This section describes a search among 12 crystals that contain phosphorus for a minimum direct gap of 1.303 eV (tolerance 0.050 eV). Candidates were calculated sequentially with PBEsol in FLEUR MaX-R8.1. The structures employed here were taken from earlier relaxations performed with r2SCAN. The table below lists the candidates together with their mean atomic mass, which is known in advance.

```
candidate             mean atomic mass (u)
GaBP2 (P-4m2)                        35.62
AlIn2P3 (Imm2)                       58.26
NaSrP (half-Heusler)                 47.19
Li4PH (I4_1/a)                        9.96
GaInP2 (P3m1)                        61.62
Cs2Mg2SbP (P4mm)                     77.86
Al2AsP (Pmn2_1)                      39.96
Al4As3P (R3m)                        45.46
GaInP2 (P-4m2)                       61.62
Al2GaAsP2 (P3m1)                     43.43
CaCd2P2 (P-3m1)                      65.37
In3AsP2 (I-4m2)                      80.22
```

For crystals that contain phosphorus, earlier calculations indicate that the minimum direct gap is mostly smaller where the mean atomic mass is higher. This relation informed the order in which candidates were examined.

For In3AsP2, taken first, the result is 0.153 eV. Being below the target, this result points to a lower mean atomic mass. Al2AsP, with 39.96 u, was therefore calculated next and gives 1.278 eV. The target of 1.303 eV is met by Al2AsP, at 1.278 eV, after two runs in total.